At which biaxial strain in the (001) plane does the volume per atom of TiVO4 (I-4m2) reach 10.630 Å³, within 0.002 Å³? Calculations with LDA in VASP 6.6.1 answer this question. Runs are restricted to -1.5, -0.75, 0, +0.75 and +1.5 %, and no intermediate settings can be computed.

Starting at +1.5 %, the calculation yields 10.712 Å³. It is known that stretching a crystal usually gives it more volume. As the current value is too high, the next setting is 0 %, and it gives 10.648 Å³. The last two runs, joined by a straight line, point to about -0.42 %. Taking the nearest setting, -0.75 %, gives 10.635 Å³. At -1.5 %, beyond the last setting in the same direction, the result is 10.630 Å³. That is close enough to 10.630 Å³, so the search stops after four runs.